For Ti7NiSi8 (Pm), we searched for the biaxial strain in the (001) plane at which the mean nearest-neighbour distance equals 2.468 Å to within 0.002 Å, using PBEsol as implemented in VASP 6.6.1. Runs could be performed only at -2.4, -1.2, 0, +1.2 and +2.4 %.

At 0 %, the first calculation yields 2.444 Å. At this point the value is too low. It is known that stretching a crystal usually moves its atoms apart. Following this, we chose +1.2 %, which gives 2.456 Å. The linear estimate based on the last two runs is about +2.4 %. At +2.4 %, the nearest setting available, the result is 2.468 Å. This is within the tolerance, so the search is complete.